The task is to find the pressure at which the minimum direct gap of SrSe (rock salt) reaches 3.64 eV, within 0.02 eV. Calculations with G0W0@PBE in VASP answer this. These calculations start from structures relaxed with PBEsol. Calculations are available only at 0, 2, 4 and 8 GPa.

At 2 GPa, the first run gives 3.98 eV. This is above the target. A second point is needed to see the trend. At 8 GPa the value is 3.65 eV. The target of 3.64 eV is reached within the tolerance. The search ends after two runs.